We seek the strain along [0001] under uniaxial stress at which the minimum direct gap of NiO2 (CdI2 type) comes to 2.543 eV, within 0.010 eV. Each run is a calculation with DD-r2SCANH in VASP 6.6.1. The calculations start from structures relaxed with another method, HSE06+D3. The settings open to calculation are -3, -1.5, 0, +1.5 and +3 %.

At +1.5 %, the calculation yields 2.611 eV. With the value above the target, a probe at 0 % follows. It returns 2.538 eV. The tolerance is satisfied. The search therefore ends. The exact target of 2.543 eV would lie at roughly +0.10 %, by interpolation between the runs.